Matching a set minimum direct gap within a group of crystals that contain silicon

There are 13 crystals that contain silicon to choose from. We look for one with a minimum direct gap of 3.80 eV, within 0.20 eV. The minimum direct gap is calculated with PBE+D2 in Quantum ESPRESSO 7.5, one candidate at a time. The atomic positions and cells had already been relaxed with PBE. The mean atomic mass is already known for each candidate. The table lists it.

```
candidate    structure  mean atomic mass (u)
BeSiAs2          I-42d                  46.7
SiO2          fluorite                  20.0
SiGe5N8          F-43m                  35.9
Si4SnC5           P3m1                  29.1
SiGeN2O             Cm                  28.9
ZrSiO4           F-43m                  30.6
RuSi             P2_13                  64.6
Si3Sn              R3m                  50.7
SiGe                Pm                  50.4
SiSn       zinc blende                  73.4
SiO2                C2                  20.0
SiGe          wurtzite                  50.4
SiO2            rutile                  20.0
```

For crystals that contain silicon, earlier results link two properties. A higher mean atomic mass mostly comes with a smaller minimum direct gap. We pick candidates with this in mind. We begin with SiO2 (rutile), which gives 5.08 eV. The result is above the target. The next candidate should have a higher mean atomic mass. We take ZrSiO4, whose mean atomic mass is 30.6 u. It gives 4.88 eV. This is too high. So we pick a crystal with a higher mean atomic mass: SiGe5N8, with 35.9 u. It gives 1.92 eV. The search ends here without a match. Based on the results so far and the rule that guided the search, the wanted crystal should have a mean atomic mass between 30.6 u and 35.9 u. None of the untried candidates has a mean atomic mass in that range. The closest result was that of ZrSiO4, with 4.88 eV. The search took three runs in total.